Runs with MACE-MPA-0 in MACE 0.3.16 were carried out on HfSi3Ge2C2 (P3m1) to find the pressure that gives a density of 6.585 g/cm³, within 0.030 g/cm³. Calculations can be carried out only at the following settings: 0, 4, 8, 12 and 16 GPa.

A first run was made at 4 GPa, giving 6.135 g/cm³.

Because pressure raises the density, a value that is too low indicates on which side the next setting should lie. The run is therefore made with 12 GPa. It gives 6.463 g/cm³.

The linear estimate based on the last two runs is about 15.0 GPa. Since 16 GPa is the nearest available setting, it was chosen, giving 6.604 g/cm³.

The value is accepted, since it falls within the tolerance of the target. The search ends after three runs.

All completed runs are given in the following table, listed in the order in which they were made.

| pressure (GPa) | density (g/cm³) |
|---|---|
| 4 | 6.135 |
| 12 | 6.463 |
| 16 | 6.604 |